Control of the mean nearest-neighbour distance of MgZn2CdS4 (I-42m) by biaxial strain in the (001) plane

We searched for the biaxial strain in the (001) plane at which the mean nearest-neighbour distance of MgZn2CdS4 (I-42m) equals 2.385 Å to within 0.001 Å. All runs used PET-OMAD-S as implemented in UPET. Calculations are available only at 0, +0.75, +1.5 and +2.25 %.

A first calculation at 0 % yielded 2.371 Å.

So far the result is too low. It is known that stretching a crystal usually moves its atoms apart. The search therefore moves to +1.5 %. There the value is 2.380 Å.

Drawing a straight line through the last two results gives about +2.33 % for the target. The closest setting available, +2.25 %, gave 2.385 Å.

This meets the tolerance. In total, the search required three runs.